## Finding the biaxial strain in the (0001) plane that gives BaLiAs (P-6m2) the wanted minimum optical phonon frequency

Goal: find the biaxial strain in the (0001) plane that brings the minimum optical phonon frequency of BaLiAs (P-6m2) to 77.43 cm⁻¹ within 0.60 cm⁻¹, using PBE calculations in GPAW 26.7.0. I can run the calculation at -2.4, -1.2, 0, +1.2 and +2.4 % and at no other setting.

A first calculation at 0 % yields 74.63 cm⁻¹.

This is below the target, but one run alone does not show the trend. The second run, at +2.4 %, gives 67.95 cm⁻¹.

A straight line through the last two runs reaches the target at about -1.0 %. The nearest available setting is -1.2 %, which gives 77.58 cm⁻¹.

The result is within tolerance of the target, so no further runs are needed. Total: three runs.